### Finding the biaxial strain in the (001) plane at which K6ZnCdH10 (I-42m) reaches a target density

The question is at which biaxial strain in the (001) plane the density of K6ZnCdH10 (I-42m) reaches 2.058 g/cm³, within 0.005 g/cm³. This can be answered with calculations using PET-OMat-S in UPET 0.3.1. Runs can be set up at -2, -1, 0, +1 and +2 %, but not at any setting other than these.

A first run at 0 % comes out at 2.095 g/cm³. So far the result is too high, and because stretching a crystal usually lowers its density, the search moves to +2 %. That run gives 2.041 g/cm³. Fitting a straight line to the last two runs gives roughly +1.4 %. Taking the nearest available setting, +1 %, the result is 2.068 g/cm³. Between the neighbouring settings +1 % and +2 % the result passes through 2.058 g/cm³, but neither run lands within tolerance, so no setting qualifies. The nearest is +1 %, giving 2.068 g/cm³. A linear estimate between the two places the target near +1.4 %.

For reference, the table below lists every run from above in the order they were run.

```json
[
  {"strain (%)": 0, "density (g/cm³)": 2.095},
  {"strain (%)": 2, "density (g/cm³)": 2.041},
  {"strain (%)": 1, "density (g/cm³)": 2.068}
]
```